Take 11 sheets that contain chlorine. We're looking for a density of states near the Fermi level of 1.003 states/eV per atom, to within 0.030 states/eV per atom. We compute one candidate at a time, with PBE+D3(BJ) in VASP. Here is what earlier calculations give for the mean nearest-neighbour distance of each candidate.

| candidate | form | mean nearest-neighbour distance (Å) |
|---|---|---|
| TiCl3 | 2 layers | 2.4122 |
| Nb3Cl8 | 2 layers | 2.4734 |
| TiClO | 2 layers | 2.1327 |
| HfSbCl | 3 layers | 2.7354 |
| NbWN2Cl2 | single layer | 2.1846 |
| ScCuAsCl | 2 layers | 2.4641 |
| Ni2PBr2Cl | 2 layers | 2.3428 |
| NbBiCl | single layer | 2.7018 |
| PtBrCl | single layer | 2.5587 |
| YInCl2 | turned 180°, Cl over In | 2.7483 |
| Ti2Br3Cl3 | 2 layers | 2.4474 |

We look at earlier results for sheets that contain chlorine. Those with a larger mean nearest-neighbour distance mostly show a higher density of states near the Fermi level. So we choose with that in mind. Let's begin with Nb3Cl8. We get 0.470 states/eV per atom. The value is too low, so we move to a larger mean nearest-neighbour distance. We take NbBiCl (2.7018 Å) and get 0.545 states/eV per atom. Too low. So next we want a larger mean nearest-neighbour distance. That's YInCl2, at 2.7483 Å. It gives 0.993 states/eV per atom. That is close enough to 1.003 states/eV per atom. We are done after three runs.